Among 17 crystals that contain boron, we look for a shear modulus of 222.66 GPa, within 7.00 GPa, by computing one candidate at a time with PET-OMat-S in UPET.

Earlier calculations provide the formation energy of each candidate, listed in the following table.

| candidate | structure | formation energy (eV/atom) |
|---|---|---|
| FePdB2 | I-4m2 | -0.13 |
| AlInB10As12 | Cm | 0.11 |
| FeNiB | Ima2 | -0.24 |
| FeCoB2 | Pmn2_1 | -0.36 |
| YB2 | P6/mmm | -0.57 |
| Fe2CoPtB4 | Pm | -0.22 |
| B4PN3 | Amm2 | -0.58 |
| Al4GaBAs6 | Cm | -0.28 |
| Ta2NbB2 | P4/mbm | -0.65 |
| FePt3B4 | Pm | 0.00 |
| GeB4 | R-3m | 0.32 |
| Al2GaBN4 | Aem2 | -1.00 |
| GaB3Sb2AsP | Pm | 0.23 |
| TaFe2B4 | Immm | -0.50 |
| MnCoB4 | Pmm2 | -0.25 |
| VMnB4 | Pmmm | -0.50 |
| ZrTi2NbB8 | Cmmm | -0.94 |

The choice of candidates follows a trend seen in earlier results for crystals that contain boron. In these, a higher formation energy usually comes with a lower shear modulus.

For GeB4, the first candidate, the calculation gives 106.36 GPa.

The result lies below the target, which points to FeCoB2 with its lower formation energy of -0.36 eV/atom. It yields 139.84 GPa.

Since the result is too low, the next candidate has a lower formation energy. ZrTi2NbB8 (-0.94 eV/atom) gives 227.15 GPa.

The crystal thus meets the target of 222.66 GPa, and no further candidate is needed.